For TiFe (CsCl type), the question is which share of Fe replaced by Co gives a density of states near the Fermi level of 1.1 states/eV per atom within 0.1 states/eV per atom. It is answered with PBEsol calculations, run in VASP. Only the settings 0, 25, 50, 75 and 100 % are available for runs.

A first run is made at 0 %. It gives 0.4 states/eV per atom. The search began at the edge of the available settings, where the result came out too low. This leaves one direction open, and the run with 50 % gives 0.8 states/eV per atom. Moving on in the same direction, the next run at 100 % gives 1.1 states/eV per atom. The target, 1.1 states/eV per atom, is reached within the tolerance, so the search ends.